The task was to set the biaxial strain in the (10-10) plane so that ScB2 (P6/mmm) had a volume per atom of 9.857 Å³, within 0.030 Å³. Calculations with r2SCAN in the unnamed code answered it. The answer had to come from runs at -1.6, -0.8, 0, +0.8 and +1.6 %. Those were the only settings allowed.

We started at 0 %. The result was 10.051 Å³. We had a value that was too high. The physics was clear: stretching a crystal usually gives it more volume. So -0.8 % came next. Its result was 9.908 Å³. The result improved but did not reach the target. At -1.6 %, further along, we got 9.766 Å³. No setting met the tolerance. The target of 9.857 Å³ lay between the results of two neighbouring settings, -1.6 % and -0.8 %. Of the two, -0.8 % came closer, with 9.908 Å³. Joining the two results by a straight line gave about -1.09 % for the target.